Search over pressure for a target change in volume per atom of CuRuWMo (Pmm2)

For CuRuWMo (Pmm2), the question is which pressure gives a change in volume per atom of -1.78 % within 0.10 %. Each run is an r2SCAN calculation in VASP. The answer is limited to the computed settings, which are 2.5, 5, 7.5 and 10 GPa.

At 2.5 GPa, the starting point, the result is -0.89 %. Because the first run, at the end of the range, gave too high a value, all remaining candidates lie on one side. The next is 5 GPa, with a result of -1.75 %. This value is close enough to -1.78 %, so no further runs are needed. Total: two runs.